### The strain along [001] under uniaxial stress at which BAs (zinc blende) attains a chosen phonon-limited hole mobility at 300 K across the stress

We ask at which strain along [001] under uniaxial stress the phonon-limited hole mobility at 300 K across the stress of BAs (zinc blende) reaches 3024.4 cm²/(V s), within 100.0 cm²/(V s), and answer this with PBEsol calculations in Quantum ESPRESSO. For the mobility, the bands were fitted to HSE06 in VASP, and the electron–phonon couplings come from a GGA in Quantum ESPRESSO. Runs are available at 0, +0.8, +1.6 and +2.4 % and at no other settings.

At +2.4 %, the starting point, the result is 5035.1 cm²/(V s). Because the first run was already at a limit of the range and came out too high, the remaining choices all fall on one side. +0.8 % was next in line and produced 3051.1 cm²/(V s). This is close enough to 3024.4 cm²/(V s) to satisfy the tolerance, and the search stops at this point.